Among 11 crystals that contain magnesium, we look for a formation energy of -0.7768 eV/atom, to within 0.0700 eV/atom, running r2SCAN in VASP for one candidate after another. The mean nearest-neighbour distance of each candidate is known from earlier calculations, as listed below.

```
candidate    structure  mean nearest-neighbour distance (Å)
Sr2MgWO6        P4/mbm                               2.0554
MgCdS2O8          Amm2                               1.5814
MgHfInC          P-6m2                               2.4707
Mg2Cd3TeS4       I-4m2                               2.5286
MgZnO2             R3m                               1.9669
Y2Mg3Ag5          Amm2                               2.7503
Mg2SeS              Cm                               2.4792
MgPb2Te2Se      I4/mmm                               2.8668
Mg2Cd3O5          Imm2                               2.0517
Mg3Zn2CdTe6       P31m                               2.7138
Mg3Pd3P4         P-43m                               2.4567
```

Earlier results for crystals that contain magnesium show that those with a larger mean nearest-neighbour distance mostly have a higher formation energy. This guides the choice. A first calculation, for Sr2MgWO6, returns -2.8523 eV/atom. With the value too low, Y2Mg3Ag5 is tried next for its larger mean nearest-neighbour distance of 2.7503 Å. Result: -0.0814 eV/atom. From the last two results, a straight line points to a mean nearest-neighbour distance near 2.5759 Å. Running Mg2Cd3TeS4, at 2.5286 Å, gives -1.0628 eV/atom. That is too low, so a crystal with a larger mean nearest-neighbour distance is next: Mg3Zn2CdTe6, whose mean nearest-neighbour distance is 2.7138 Å. It gives -0.7987 eV/atom. This crystal is the one sought, matching -0.7768 eV/atom. The search ends after four runs.